Minimum direct gap across crystals with the wurtzite structure: search for a target value

Candidates come from a set of 10 crystals with the wurtzite structure, and PBEsol calculations in PySCF give the minimum direct gap of each in turn until one reaches 1.566 eV, within 0.100 eV. The crystal structures come from a prior relaxation with PBE. The mean atomic mass of each candidate is already known and appears in the table below.

| candidate | mean atomic mass (u) |
|---|---|
| InP | 72.90 |
| SiC | 20.05 |
| AlSb | 74.37 |
| BN | 12.41 |
| AlAs | 50.95 |
| CdTe | 120.00 |
| BP | 20.89 |
| SiGe | 50.36 |
| AlP | 28.98 |
| GaP | 50.35 |

Among crystals with the wurtzite structure, a higher mean atomic mass mostly goes with a smaller minimum direct gap, according to earlier results. The search uses this to choose among the candidates. We start with SiC, which gives 3.848 eV. The result lies above the target. We move to a higher mean atomic mass and take AlAs (50.95 u), which yields 1.619 eV. This meets the target of 1.566 eV, and the search stops after two runs.